## Mean nearest-neighbour distance of TaNbCo4 (P-6m2) as a function of biaxial strain in the (0001) plane

This entry determines the biaxial strain in the (0001) plane at which TaNbCo4 (P-6m2) attains a mean nearest-neighbour distance of 2.4723 Å, within a tolerance of 0.0020 Å. The calculations use PET-OMat-S and were run in UPET 0.3.1. It should be understood that results can be obtained solely at -1.6, -0.8, 0, +0.8 and +1.6 %.

A first calculation at +1.6 % yields 2.5138 Å.

The next run uses 0 % and gives 2.4967 Å. This setting was chosen because the value so far was too high, and stretching a crystal usually moves its atoms apart.

A linear estimate from the last two results places the target near -2.28 %. The run is therefore made at -1.6 %, the closest setting available, and yields 2.4717 Å.

The result is thus close enough to the target, and the search is complete after three runs.